This search looked for a crystal among 11 crystals that contain hafnium with a maximum zone-centre phonon frequency without LO shift of 499 cm⁻¹, within 20 cm⁻¹. The maximum zone-centre phonon frequency without LO shift was computed one candidate at a time, with PBE in GPAW. The table below lists the volume per atom of each candidate, taken from earlier calculations.

| candidate | volume per atom (Å³) |
|---|---|
| Hf3As2S3 (P-62m) | 20.7 |
| HfSi2GeO8 (I-4m2) | 10.5 |
| MgHfO3 (P4mm) | 14.1 |
| Hf2Si2SeS (P4mm) | 17.6 |
| HfSe2 (I-42d) | 35.6 |
| HfTa (P4/mmm) | 20.4 |
| HfZnP2 (R3m) | 23.0 |
| Ba2HfTiO6 (Fm-3m) | 14.0 |
| HfSiC2 (P3m1) | 13.4 |
| SrLi2HfGe2 (P-62m) | 20.5 |
| ZrHfSe4 (P-4m2) | 24.1 |

For crystals that contain hafnium, earlier results had shown that a larger volume per atom mostly went with a lower maximum zone-centre phonon frequency without LO shift. The next candidate was chosen with this in mind.

I started with ZrHfSe4, which gave 225 cm⁻¹. To bring the value up, a candidate with a smaller volume per atom was needed. The choice was Hf2Si2SeS, at 17.6 Å³, and its result was 343 cm⁻¹. This was too low, so a crystal with a smaller volume per atom was chosen next: HfSiC2, whose volume per atom was 13.4 Å³. It gave 805 cm⁻¹. A linear estimate based on the last two results gave a volume per atom of about 16.2 Å³. The closest remaining candidate, MgHfO3 at 14.1 Å³, gave 638 cm⁻¹. After four runs, the search ended without a match. Based on the results so far and the rule that guided the search, the wanted crystal should have had a volume per atom between 14.1 Å³ and 17.6 Å³, but none of the untried candidates fell in that range. The closest result was that of MgHfO3, at 638 cm⁻¹.